Matching a wanted Young's modulus within crystals of space group Pmm2

Which of 10 crystals of space group Pmm2 has a Young's modulus of 27.8 GPa, within 5.0 GPa? We calculate the Young's modulus for one candidate at a time with SevenNet-0+D3(BJ) in SevenNet. For each candidate, earlier calculations supply the mean nearest-neighbour distance, shown in the table that follows.

| candidate | mean nearest-neighbour distance (Å) |
|---|---|
| KLiTa2O6 | 2.03 |
| NaLiMn2O4 | 2.02 |
| HfTiN2Cl2 | 2.20 |
| YAgSO | 2.31 |
| Al2SbAs | 2.53 |
| Ga4SbAsP2 | 2.41 |
| Ti2BrN2F | 2.10 |
| Sr2ZrHfO6 | 2.19 |
| NbAlPb2O6 | 2.03 |
| ThCa2HfBr12 | 2.87 |

The search draws on earlier results for crystals of space group Pmm2, which show that a larger mean nearest-neighbour distance mostly comes with a lower Young's modulus. The search begins with Ga4SbAsP2. Its Young's modulus comes out at 68.2 GPa. The result lies above the target. We move to a larger mean nearest-neighbour distance and take Al2SbAs (2.53 Å), which yields 58.1 GPa. Since the value is too high, the next choice is ThCa2HfBr12, with a larger mean nearest-neighbour distance of 2.87 Å. The calculation returns 26.7 GPa. This meets the target of 27.8 GPa, and the search stops after three runs.